We search among 9 crystals of space group P3m1 that contain carbon for one with an elastic constant C44 of 84 GPa within 3 GPa, computing one candidate at a time with MACE-MPA-0 in MACE.

Earlier calculations give the formation energy for every candidate, as the following table shows.

```
candidate   formation energy (eV/atom)
Ta2Nb3CN4                      -0.8926
NbGaGeC                         0.2193
VGaGeC                          0.2171
TaWMo2C4                       -0.1349
TaGaGeC                         0.2019
TiNb2SiC4                      -0.0403
V3Ge2Sn2C3                      0.5096
Al5Ga5P2C6                      0.1432
HfWCN                          -0.5440
```

Among crystals of space group P3m1 that contain carbon, a higher formation energy has mostly gone together with a lower elastic constant C44 in earlier results, and the search makes use of this.

Candidate one is TaWMo2C4, which yields 111 GPa. This is too high, so we take a crystal with a higher formation energy next: TaGaGeC, whose formation energy is 0.2019 eV/atom. It gives 21 GPa. From a linear estimate through the last two points, the target lies at a formation energy of about -0.0339 eV/atom. TiNb2SiC4, at -0.0403 eV/atom, comes closest and returns 47 GPa. We end the search after three runs with no crystal found. Applied to the values obtained, the rule that guides the search requires a formation energy between -0.1349 eV/atom and -0.0403 eV/atom. All untried candidates lie outside this window. The closest value is TaWMo2C4's, 111 GPa.